Which of 15 films that contain manganese has a surface energy of 2.3 J/m², within 0.1 J/m², was determined by calculating the surface energy of the candidates one by one with MACE-MPA-0 in MACE 0.3.16. Values of the mean nearest-neighbour distance are available from earlier calculations for all candidates and are collected in the following table.

| candidate | crystal structure | film | mean nearest-neighbour distance (Å) |
|---|---|---|---|
| MnB(001) | Pnma | 8.1 Å | 1.93 |
| NbMnP2(10-10) | P-3m1 | 8.6 Å | 2.37 |
| MnSb(10-10) | NiAs type | 3.4 Å | 2.72 |
| V2MnFe(110) | P4/mmm | 6.0 Å | 2.43 |
| CaMn2Ge2(100) | I4/mmm | 5.9 Å | 2.55 |
| MnFeNiPt(11-20) | R3m | 6.7 Å | 2.49 |
| MnCoB4(110) | Pmm2 | 4.7 Å | 1.75 |
| Mn2RuSi(110) | F-43m | 4.0 Å | 2.47 |
| CaMnSi(100) | P4/nmm | 7.9 Å | 2.53 |
| MnAlPt(11-20) | P6_3/mmc | 6.4 Å | 2.57 |
| MnGaNi2(100) | I4/mmm | 3.8 Å | 2.48 |
| MnAl2Fe(110) | P4/mmm | 8.1 Å | 2.51 |
| MnP4(010) | P-1 | 16.3 Å | 2.20 |
| Mn2B(101) | I4/mcm | 6.3 Å | 2.06 |
| MnCrTe2(11-20) | R3m | 6.6 Å | 2.68 |

The choice of the next candidate was based on earlier results for films that contain manganese, according to which a larger mean nearest-neighbour distance is mostly accompanied by a lower surface energy.

Initially, MnB(001) was calculated, and its surface energy was found to be 3.0 J/m².

A crystal with a larger mean nearest-neighbour distance was required, since the result was too high. For MnP4(010), with 2.20 Å, the calculation yielded 0.8 J/m².

According to a linear estimate, the target corresponded to a mean nearest-neighbour distance of about 2.02 Å. The next candidate was Mn2B(101) (2.06 Å), which gave 2.9 J/m².

The search did not yield the wanted crystal. According to the rule followed and the results collected, its mean nearest-neighbour distance should lie between 2.06 Å and 2.20 Å. No candidate that remains untried has a mean nearest-neighbour distance in this interval. The closest result was obtained for Mn2B(101), for which 2.9 J/m² was computed.